Which of 12 films with (0001) faces has an ionisation energy of 7.224 eV, within 0.100 eV? We calculate ionisation energy for one candidate at a time, at the LDA level with Quantum ESPRESSO 7.5. Geometry relaxation had been carried out with PBEsol before these calculations.

From earlier calculations, the band gap of every candidate is already known and is given in the following table.

| candidate | crystal structure | film | band gap (eV) |
|---|---|---|---|
| Ge15Sb2N18(0001) | – | 8 Å, Sb at the surface | 0.709 |
| YOF(0001) | R-3m | 6.3 Å | 4.686 |
| Ge3N4(0001) | P6_3/m | 6.2 Å | 1.202 |
| Sb(0001) | R-3m | 3.7 Å | 0.895 |
| Na3Sb(0001) | P6_3/mmc | 9.5 Å | 0.529 |
| MgTi2SnO6(0001) | – | 9 Å, Sn at the surface | 2.835 |
| SiO2(0001) | P3_121 | 5.5 Å | 3.450 |
| MgTiO3(0001) | – | 9 Å, Mg at the surface | 3.605 |
| Al2O3(0001) | R-3c | 6.5 Å | 5.065 |
| Ga2O3(0001) | R-3c | 11.2 Å | 2.804 |
| Ge(0001) | P6_3/mmc | 6.6 Å, H-capped | 0.599 |
| Si3N4(0001) | P6_3/m | 4.4 Å | 1.262 |

Guided by earlier results for films with (0001) faces, in which a larger band gap mostly accompanies a higher ionisation energy, the search picks candidates accordingly.

The calculation for Si3N4(0001) comes first and returns 6.114 eV. Next is Ga2O3(0001), whose band gap of 2.804 eV is larger. Its result is 7.199 eV. This identifies the crystal sought, which concludes the search.